## Screening of films with (111) faces for a specified electron affinity

Among 10 films with (111) faces, the crystal with an electron affinity of 3.82 eV, within 0.20 eV, was searched for by calculating candidates individually with WC in SIESTA 5.4.2.

Values of band gap for each candidate, taken from earlier calculations, are listed below.

```json
[
  {"candidate": "Ag2O(111)", "crystal structure": "Pn-3m", "film": "8.1 Å", "band gap (eV)": 0.565},
  {"candidate": "RbKS(111)", "crystal structure": "–", "film": "9 Å, K at the surface", "band gap (eV)": 2.177},
  {"candidate": "Si(111)", "crystal structure": "diamond", "film": "18.8 Å, H-capped", "band gap (eV)": 0.758},
  {"candidate": "SrF2(111)", "crystal structure": "fluorite", "film": "10.0 Å", "band gap (eV)": 6.856},
  {"candidate": "Si3Br(111)", "crystal structure": "–", "film": "10 Å, H-capped, Br at the surface", "band gap (eV)": 0.793},
  {"candidate": "Si3H(111)", "crystal structure": "–", "film": "10 Å, H-capped, H at the surface", "band gap (eV)": 1.051},
  {"candidate": "Rb2S(111)", "crystal structure": "–", "film": "9 Å, Rb at the surface", "band gap (eV)": 2.166},
  {"candidate": "Si3F(111)", "crystal structure": "–", "film": "10 Å, H-capped, F at the surface", "band gap (eV)": 0.832},
  {"candidate": "Si3Cl(111)", "crystal structure": "–", "film": "10 Å, H-capped, Cl at the surface", "band gap (eV)": 0.860},
  {"candidate": "RbNaS(111)", "crystal structure": "–", "film": "9 Å, Na at the surface", "band gap (eV)": 1.693}
]
```

In previous work on films with (111) faces, crystals with a larger band gap were found for the most part to have a smaller electron affinity. This observation informed the order in which candidates were examined. Ag2O(111) was calculated first, with an electron affinity of 4.58 eV. To lower the value, a candidate with a larger band gap was selected. Si3H(111), with 1.051 eV, gave 3.78 eV. This crystal thus satisfies the target of 3.82 eV and concludes the search.